## Finding the biaxial strain in the (0001) plane at which Ti4AlN3 (P6_3/mmc) reaches a given maximum zone-centre phonon frequency without LO shift

We want to find the biaxial strain in the (0001) plane that brings the maximum zone-centre phonon frequency without LO shift of Ti4AlN3 (P6_3/mmc) to 602.42 cm⁻¹, with a tolerance of 2.00 cm⁻¹, using PBEsol calculations in VASP. In this exercise the calculations can be carried out only at the settings -2, -1, 0, +1 and +2 %, so the answer must be chosen from among these values.

Starting at 0 %, we find 623.40 cm⁻¹. Because the value is too high and one point fixes no direction, we take a second point at -2 %, where we find 644.33 cm⁻¹.

The straight line through the two latest runs meets the target at about +2.0 %. Taking the nearest available setting, +2 %, we find 601.36 cm⁻¹. This is within the tolerance of the target, so the search ends here.